Finding a crystal with a target maximum zone-centre phonon frequency without LO shift among crystals of space group P4/mmm

The task is to find which of 12 crystals of space group P4/mmm has a maximum zone-centre phonon frequency without LO shift of 522.64 cm⁻¹, within 20.00 cm⁻¹. The maximum zone-centre phonon frequency without LO shift is calculated for one candidate at a time with MACE-MPA-0 in MACE.

Earlier calculations have already provided the mean nearest-neighbour distance of these candidates. They are listed here.

| candidate | mean nearest-neighbour distance (Å) |
|---|---|
| ZrTaGe2 | 2.660 |
| Mn2NiAg | 2.611 |
| Ca2TaBiO6 | 2.212 |
| La2ScNiO6 | 2.100 |
| FeNi6Sn | 2.521 |
| K2TaVO6 | 2.106 |
| FeCu | 2.502 |
| RuMoN2 | 2.118 |
| CsCa2Nb3O10 | 2.099 |
| ZnCuPb2O4 | 2.052 |
| ZnNiRu2 | 2.607 |
| Ti4Ag3Ir | 2.750 |

The search is guided by a trend seen in earlier results for crystals of space group P4/mmm. Those with a larger mean nearest-neighbour distance mostly have a lower maximum zone-centre phonon frequency without LO shift.

For the first candidate, ZrTaGe2, the calculation gives 244.14 cm⁻¹. Too low, so we choose a smaller mean nearest-neighbour distance. The next candidate is FeCu (2.502 Å), which gives 247.44 cm⁻¹. The result is below the target. We move to a crystal with a smaller mean nearest-neighbour distance, Ca2TaBiO6 at 2.212 Å, and obtain 789.57 cm⁻¹. The search ends here without a match. Judging from the results so far and the rule that guided the search, the crystal we want should have a mean nearest-neighbour distance between 2.212 Å and 2.502 Å, but none of the untried candidates falls in that range. The closest result was that of Ca2TaBiO6, at 789.57 cm⁻¹.